### Finding a suitable bulk modulus among crystals that contain phosphorus

The task was to find which of 10 crystals that contain phosphorus had a bulk modulus of 33 GPa, within 4 GPa. The bulk modulus was calculated with LDA in VASP 6.6.1 for one candidate at a time.

The following table gives the volume per atom of the candidates, which had been calculated earlier.

```
candidate             volume per atom (Å³)
Li3PSe4 (I-42m)                       21.5
B3SbAsP (P3m1)                        14.1
Ga3SbAsP (P3m1)                       23.1
HfRhP (half-Heusler)                  16.8
Al3SbAsP (P3m1)                       23.6
MgCdPI (P3m1)                         29.3
Al6Sb2As3P (Pmm2)                     24.0
InP (wurtzite)                        24.8
CsBa2PBr2 (P-6m2)                     36.7
B3P2N (Cmcm)                          12.8
```

Earlier results showed a trend for crystals that contain phosphorus: those with a larger volume per atom mostly had a lower bulk modulus. This guided which candidate was tried.

For the first candidate, InP, the bulk modulus was 71 GPa. The value was too high. The next candidate therefore had a larger volume per atom: MgCdPI, with 29.3 Å³, which gave 31 GPa. Since this was close enough to 33 GPa, this crystal was the one looked for and the search ended after two runs.